The longitudinal speed of sound of crystals that contain hydrogen and the closest match to a target

A longitudinal speed of sound of 3.7 km/s, within 0.1 km/s, is the target for a search among 12 crystals that contain hydrogen. The calculations use SevenNet-0 in SevenNet 0.13.0, one candidate after another. The volume per atom of each candidate is known from earlier calculations and is listed below.

```
candidate            structure  volume per atom (Å³)
LuHS                    P4/nmm                 14.43
K2ZnH4                  I4/mmm                 14.56
NaHO                      Pbcm                 10.08
LaHS                    P4/nmm                 18.35
CrHO2                     Pnma                  8.59
MnHI                  P6_3/mmc                 25.71
CsBaH3        cubic perovskite                 26.59
Na3LiH8Cl4O4              C2/m                 13.71
GaHO2                     Pnma                  8.51
NaSn2HO5                    Cm                 13.72
CsSrH3        cubic perovskite                 23.68
NaLiH4Cl2O2               Cmcm                 13.05
```

For crystals that contain hydrogen, earlier results link a larger volume per atom to a lower longitudinal speed of sound in most cases. The choice of the next candidate follows this trend. For the first candidate, NaHO, the longitudinal speed of sound comes out as 5.5 km/s. Too high, so the search moves to a larger volume per atom. The choice is LaHS, with 18.35 Å³, which gives 5.0 km/s. To lower the result, a crystal with a larger volume per atom is taken: CsSrH3 (23.68 Å³). Its result is 3.5 km/s. No untried candidate has a volume per atom between 18.35 Å³ and 23.68 Å³, the range in which the results and the search rule place the wanted crystal. The search therefore stops without a find. Of the crystals computed, CsSrH3 came closest, at 3.5 km/s.